Finding the pressure that gives Cd4Te3Se (R3m) a target mean nearest-neighbour distance

We want the pressure at which Cd4Te3Se (R3m) has a mean nearest-neighbour distance of 2.660 Å, give or take 0.004 Å. The runs below use PBEsol in SIESTA. For this one, runs can be done at 0, 2, 4 and 6 GPa and nowhere in between.

I started at 4 GPa, which gives 2.685 Å.

At this point the result is too high. The physics helps here: pressure usually brings the atoms closer together. So 6 GPa is the sensible next step, and it returns 2.660 Å.

That meets the target within the tolerance, and the search ends here.